Screening crystals of space group I-42m for a wanted density of states near the Fermi level

Which of these 13 crystals of space group I-42m has a density of states near the Fermi level of 0.10 states/eV per atom, give or take 0.01 states/eV per atom? We go through them one by one, computing the density of states near the Fermi level with r2SCAN in GPAW.

Each candidate's volume per atom is already known from earlier calculations, and the table below lists them:

```
candidate   volume per atom (Å³)
KYNb2O6                     12.5
CoCu2SnSe4                  22.7
Cu2HgPbS4                   22.3
AlGaIn2Se4                  26.0
KNb2BiO6                    12.9
KScNb2O6                    12.1
Cu3SbSe4                    22.7
Au3AsSe4                    25.8
In2CdGeBi4                  36.5
CaRu2PbO6                   11.9
MnCu2SnTe4                  29.3
Cu3AsSe4                    21.5
KLaNb2O6                    12.9
```

Earlier results for crystals of space group I-42m show that a larger volume per atom mostly goes with a lower density of states near the Fermi level, and we use that to pick the next candidate.

Beginning with KScNb2O6, we get a density of states near the Fermi level of 0.59 states/eV per atom.

The value lies above the target. A crystal with a larger volume per atom should help, so In2CdGeBi4 (36.5 Å³) is next, giving 0.06 states/eV per atom.

We're below the target, so we pick MnCu2SnTe4, whose volume per atom of 29.3 Å³ is smaller. That gives 0.09 states/eV per atom.

So this is the crystal we were looking for.